A search among crystals of space group P6/mmm for a crystal with a given c-axis thermal expansion coefficient at 300 K

This protocol describes a search through 13 crystals of space group P6/mmm for a c-axis thermal expansion coefficient at 300 K of 46 ×10⁻⁶/K, within 2 ×10⁻⁶/K. The candidates are calculated one by one with VASP at the PBEsol level. For each candidate, the Debye temperature is known from previous calculations, as listed here.

\begin{tabular}{lr}
\hline
candidate & elastic Debye temperature (K) \\
\hline
TaAl2 & 339 \\
CaHg2 & 165 \\
MgB2 & 1060 \\
CaZn5 & 359 \\
CaPt5 & 295 \\
YZn5 & 375 \\
SrGa2 & 294 \\
TaB2 & 656 \\
LuB2 & 632 \\
LaHg2 & 179 \\
YB2 & 800 \\
NaHg2 & 134 \\
YGa2 & 370 \\
\hline
\end{tabular}

Previous results for crystals of space group P6/mmm suggest a rule we can use here: a higher Debye temperature mostly comes with a smaller c-axis thermal expansion coefficient at 300 K. We pick candidates accordingly.

The first candidate is SrGa2. Its c-axis thermal expansion coefficient at 300 K comes out as 19 ×10⁻⁶/K. The result is below the target. We therefore choose a candidate with a lower Debye temperature, namely NaHg2 (134 K), and obtain 80 ×10⁻⁶/K. Linear estimate from the last two points: a Debye temperature of about 223 K. The closest remaining candidate is LaHg2, at 179 K, and it yields 47 ×10⁻⁶/K. Hence this crystal is the one we set out to find, and the search ends.